### Biaxial strain in the (100) plane as a means of setting the density of BaCaMg2Zn2 (Amm2)

The question addressed here is what biaxial strain in the (100) plane gives BaCaMg2Zn2 (Amm2) a density of 3.670 g/cm³, within 0.007 g/cm³. It is answered by a sequence of PBE calculations in VASP 6.6.1. Calculations are available only at the following settings: -1, 0, +1 and +2 %.

The search begins at 0 %, where the result is 3.716 g/cm³.

So far the result is too high. It is known that stretching a crystal usually lowers its density. The search therefore moves to +1 %, which yields 3.669 g/cm³.

The deviation from the target is within the tolerance, and the search stops here.